## Finding a target minimum direct gap among crystals that contain sulfur

Which of 12 crystals that contain sulfur has a minimum direct gap of 1.5 eV, within 0.1 eV? We calculate the minimum direct gap with revTPSS in VASP 6.6.1, one candidate at a time. The geometries are those relaxed beforehand with PBE. The following list shows the mean atomic mass, known for all candidates.

```
candidate          mean atomic mass (u)
Cd6Te2SeS3 (P31m)                  92.1
NaS (P-62m)                        27.5
Rb4SeS4 (P-43m)                    61.0
Zn2SeS (P3m1)                      60.4
BaCa7Zn4S12 (Pm)                   44.3
Li4SeS (R-3m)                      23.1
AgGaS2 (I-42d)                     60.4
ZnS (P6_3mc)                       48.7
Ba3ZnP2S (P4/mmm)                  81.6
ZnS (R3m)                          48.7
Pb6Se5S (Cm)                      139.2
LiGaS2 (R3m)                       35.2
```

Earlier results on crystals that contain sulfur guide the selection. Where the mean atomic mass is higher, the minimum direct gap is mostly smaller.

The first candidate is NaS, with a minimum direct gap of 1.9 eV. The result exceeds the target. We move to a higher mean atomic mass and pick BaCa7Zn4S12 (44.3 u), which gives 2.4 eV. Against the rule of thumb, BaCa7Zn4S12 lands further from the target. The mean atomic mass is clearly not the only factor. Since the value is too high, we choose Ba3ZnP2S, whose mean atomic mass is higher at 81.6 u. Its result is 0.8 eV. The linear estimate from the last two results is a mean atomic mass of about 65.3 u. The nearest remaining candidate is Rb4SeS4, at 61.0 u, which gives 1.5 eV. That is within the tolerance, so this crystal is the one sought. The search stops here.